### Identifying a crystal of suitable band gap among crystals of space group C2 that contain sulfur

Which of 13 crystals of space group C2 that contain sulfur has a band gap of 2.286 eV, within 0.070 eV? The band gap is calculated with HSE06@PBE in GPAW 26.7.0 for one candidate at a time. Structural relaxation preceded these calculations and was performed with r2SCAN. For all candidates, the mean atomic mass is already available, as listed below.

| candidate | mean atomic mass (u) |
|---|---|
| Al3GaCd2S8 | 45.1 |
| Sn4TeSeS6 | 72.8 |
| Si4Se7S | 58.1 |
| CaAlInTe2S2 | 71.6 |
| AlInHgTe2S2 | 94.5 |
| AlInCdTe2S2 | 81.9 |
| ZnCdHgS3 | 79.1 |
| Zn6Te5S | 88.5 |
| ZrGeSn2Se4S4 | 70.4 |
| Sn2TeS3 | 76.9 |
| AlGa3Cd2S8 | 51.2 |
| AlGaCdTe2S2 | 75.5 |
| Sn4Se7S | 88.3 |

Within crystals of space group C2 that contain sulfur, earlier results link a higher mean atomic mass to a smaller value of band gap in most cases. The candidates are chosen accordingly. First, AlGaCdTe2S2 is calculated, giving a band gap of 1.971 eV. The result lies below the target. The search therefore moves to ZrGeSn2Se4S4, whose mean atomic mass is lower at 70.4 u, and obtains 2.407 eV. A straight line through the previous two results reaches the target at a mean atomic mass of about 71.8 u. Calculating CaAlInTe2S2, the closest remaining candidate at 71.6 u, gives 3.130 eV. The result for CaAlInTe2S2 moved away from the target, against the rule of thumb, so the mean atomic mass does not account for everything. The search continues. To bring the value down, the next candidate is Sn4TeSeS6, with a higher mean atomic mass of 72.8 u. Its result is 2.345 eV. This crystal matches the target 2.286 eV, so the search stops here after four runs.